**Films with (10-10) faces with a given surface energy**

Target: a surface energy of 1.892 J/m² (within 0.080 J/m²) among 14 films with (10-10) faces. Candidates are calculated one at a time with PBEsol using VASP. For each candidate, the mean nearest-neighbour distance is known from earlier calculations:

\begin{tabular}{lrrr}
\hline
candidate & crystal structure & film & mean nearest-neighbour distance (Å) \\
\hline
Sc2CO(10-10) & R-3m & 4.6 Å & 2.07 \\
AlCo(10-10) & R-3m & 3.9 Å & 2.34 \\
ZnAl2(10-10) & CdI2 type & 14.5 Å & 2.70 \\
PtSn(10-10) & NiAs type & 7.1 Å & 2.68 \\
Pt2Ge(10-10) & P-62m & 17.6 Å & 2.48 \\
CsCdBr3(10-10) & P6\_3/mmc & 19.8 Å & 2.95 \\
AlIn2P3(10-10) & P-3m1 & 9.8 Å & 2.51 \\
LaZnNi(10-10) & P-62m & 6.2 Å & 2.64 \\
Ni(10-10) & hcp & 4.2 Å & 2.38 \\
Sc2AlGa3N6(10-10) & P31m & 14.8 Å & 1.93 \\
AlN(10-10) & P6\_3/mmc & 11.4 Å & 1.89 \\
Ni3Mo2P(10-10) & P6\_3/mmc & 12.2 Å & 2.38 \\
TaN(10-10) & NiAs type & 5.0 Å & 2.12 \\
La2CdPd4Pb(10-10) & P-3m1 & 12.1 Å & 2.79 \\
\hline
\end{tabular}

Among films with (10-10) faces, a larger mean nearest-neighbour distance has mostly gone with a lower surface energy in earlier results. The choice of the next candidate relies on this, within films with (10-10) faces only.

A first calculation for La2CdPd4Pb(10-10) yields 1.317 J/m².

The result falls short of the target. Next is AlIn2P3(10-10), whose mean nearest-neighbour distance is smaller at 2.51 Å, and it gives 0.753 J/m².

AlIn2P3(10-10) does not follow the rule of thumb, and the mean nearest-neighbour distance evidently is not all that matters. The search goes on. The next candidate, Sc2CO(10-10), has a smaller mean nearest-neighbour distance of 2.07 Å and gives 2.743 J/m².

A linear estimate through the last two points gives a mean nearest-neighbour distance of about 2.26 Å, so AlCo(10-10), at 2.34 Å, is next. It yields 1.943 J/m².

This crystal is the one that was looked for. No further candidates are checked.